Using w2dynamics with PBEsol+DMFT, we calculate the Sommerfeld coefficient of 17 crystals that contain vanadium one at a time, until one reaches 5.291 mJ/(K²·mol of atoms) within 0.200 mJ/(K²·mol of atoms). Structural relaxation was done separately, with r2SCAN+D3(BJ). The calculations assume a paramagnet at 600 K. The table below lists the maximum instantaneous d-shell moment for each candidate, as known from earlier calculations.

| candidate | structure | max. instantaneous moment of a d shell (μB) |
|---|---|---|
| VSe2 | R3m | 1.92 |
| VWS4 | Cm | 1.80 |
| VSe2 | P6_3/mmc | 1.87 |
| VSe2 | CdI2 type | 1.93 |
| VTe2 | P6_3/mmc | 2.01 |
| VP2S6 | R3 | 1.98 |
| VSnSe4 | P2/m | 2.01 |
| VSb2S6 | R3 | 1.86 |
| V3SnSe8 | P-3m1 | 2.00 |
| VS6N2 | R3 | 1.79 |
| Hf2VTe2S4 | C2/m | 2.28 |
| V2WSe4S2 | P3m1 | 1.86 |
| ZrHfV2Se8 | C2/m | 2.03 |
| V2Se | P4/nmm | 1.90 |
| VSn3Se8 | P-3m1 | 2.10 |
| Zr2TiVS8 | P-3m1 | 1.90 |
| VS2 | P6_3/mmc | 1.81 |

Guiding the search is a trend seen earlier in crystals that contain vanadium, whose members with a larger maximum instantaneous d-shell moment mostly show a larger Sommerfeld coefficient. We start with VSb2S6, which gives 1.430 mJ/(K²·mol of atoms). The value lies below the target. Next is VSn3Se8, whose maximum instantaneous d-shell moment of 2.10 μB is larger, and it gives 3.783 mJ/(K²·mol of atoms). A straight line through the last two results puts the target at a maximum instantaneous d-shell moment of about 2.25 μB. Of the candidates left, Hf2VTe2S4 comes nearest with 2.28 μB, and it gives 5.259 mJ/(K²·mol of atoms). This crystal is the one sought, so the search ends after three runs.